Worked exercise: searching platinum-doped crystals for a given substitution energy

Exercise: search 13 platinum-doped crystals for a substitution energy of -0.74 eV. The tolerance is 0.07 eV. We calculate one candidate at a time with PBE in VASP.

For each candidate, the change in volume per atom is known from earlier work. We list them here.

\begin{tabular}{lrrr}
\hline
candidate & crystal structure & defect & change in volume (\%) \\
\hline
Au & hcp & Pt-doped, cell of 36 atoms & -0.443 \\
SrCo2As2 & I4/mmm & Pt-doped, cell of 25 atoms & 1.596 \\
KAgMo2C2 & P-6m2 & Pt-doped, cell of 24 atoms & -1.202 \\
MgRuSn4 & I4/mcm & Pt-doped, cell of 24 atoms & 2.218 \\
InTlCu2Se4 & I-4 & Pt-doped, cell of 32 atoms & 1.093 \\
PdSbTe & P2\_13 & Pt-doped, cell of 24 atoms & -0.011 \\
MgCuAs & P4/nmm & Pt-doped, cell of 24 atoms & 0.903 \\
Al5CuWMo & P4/mmm & Pt-doped, cell of 32 atoms & 0.959 \\
SrZrGa4Pd4 & P4mm & Pt-doped, cell of 30 atoms & -0.002 \\
KAuCl4 & P2\_1/c & Pt-doped, cell of 24 atoms & -0.266 \\
Nb2MnCoSb2 & R3m & Pt-doped, cell of 24 atoms & 2.250 \\
LiAg2Sn & Heusler & Pt-doped, cell of 32 atoms & -0.980 \\
CoSi & CsCl type & Pt-doped, cell of 32 atoms & 2.657 \\
\hline
\end{tabular}

We can use a trend found in earlier results for platinum-doped crystals. In these crystals, the substitution energy is mostly higher where the change in volume per atom is larger. That guides our choice.

The first candidate is Pt-doped KAuCl4. Its substitution energy comes out as 0.28 eV. Too high. Next comes Pt-doped KAgMo2C2, with a smaller change in volume per atom of -1.202 %. It yields -0.75 eV. This lies within the tolerance. The search therefore stops at this crystal.